For 15 crystals of space group C2/m I look for a Debye temperature of 280.0 K, allowing 10.0 K. The Debye temperature is calculated in UPET with PET-OMat-S, one candidate after another.

From earlier calculations, the candidates have the volumes per atom shown here.

| candidate | volume per atom (Å³) |
|---|---|
| Mg2TiMnPt2O8 | 12.567 |
| ZrHfTiN3 | 11.195 |
| Na2Cu2WO6 | 12.887 |
| TaW2Mo | 16.501 |
| TiAl6Mo | 15.415 |
| La4Ga2N5 | 17.959 |
| FeNi2Mo2 | 12.758 |
| Ru3OsAs8 | 17.246 |
| Mn2Fe3 | 11.232 |
| Cr2PbAs2H2O10 | 11.968 |
| FePd3 | 14.032 |
| Cs3LaLu2S6 | 29.763 |
| FeCo2Te4 | 19.752 |
| Sc2GaIn2N5 | 11.839 |
| Co2Cu4Ag | 12.477 |

The choice is guided by a trend seen earlier for crystals of space group C2/m. Where the volume per atom is larger, the Debye temperature is mostly lower.

I start with FeNi2Mo2 and obtain 408.1 K. The value exceeds the target. Next comes La4Ga2N5, with a larger volume per atom of 17.959 Å³, and it gives 300.5 K. Drawing a straight line through the two latest results, I expect the target at a volume per atom of roughly 18.950 Å³. Among those left, FeCo2Te4, at 19.752 Å³, is nearest, and I obtain 279.8 K. This is the crystal I was looking for.